### The band gap of MgF2 (rutile) as a function of biaxial strain in the (001) plane

We ask at which biaxial strain in the (001) plane the band gap of MgF2 (rutile) reaches 8.32 eV, within 0.01 eV. r2SCAN calculations in VASP answer this. Calculations are available only at -3, -2, -1 and 0 %.

The first run, at 0 %, gives 8.11 eV. The search began at an end of the available settings. That result falls short of the target. The next candidate is -2 %, on the only side left. It yields 8.25 eV.

A linear estimate from the last two runs gives about -3.0 %. We run at -3 %, the closest setting, and obtain 8.32 eV. This is within the tolerance of the target, so the search stops.